Matching a band gap within crystals that contain hafnium

Target: a band gap of 2.75 eV ± 0.20 eV, among 11 crystals that contain hafnium. Each band gap is calculated individually with WC in ABINIT. Before these calculations, all structures had been relaxed with PBE.

For all candidates, the mean atomic mass is known in advance:

```
candidate   structure  mean atomic mass (u)
ZrHfO4          P-4m2                  55.6
HfTa2WSi4          Pm                 104.6
HfGe2SnO8        C222                  47.5
Ba2CaHf3O9       Amm2                  66.3
ZrHfN2           Pmmn                  74.4
HfSiC2           P3m1                  57.6
ZrHfGe2O8        C222                  45.2
SrZrHfSnO6        R3m                  57.2
HfTiO4         P4/nbm                  48.4
ZrHfO4           Pban                  55.6
Hf2CN          P4/mmm                  95.7
```

Earlier results for crystals that contain hafnium show that those with a higher mean atomic mass mostly have a smaller band gap. This guides the choice of the next candidate.

Starting with ZrHfN2, we obtain a band gap of 0.00 eV. Too low. The next candidate, ZrHfGe2O8, has a lower mean atomic mass of 45.2 u and gives 2.73 eV. It is the crystal that was looked for, found after two runs.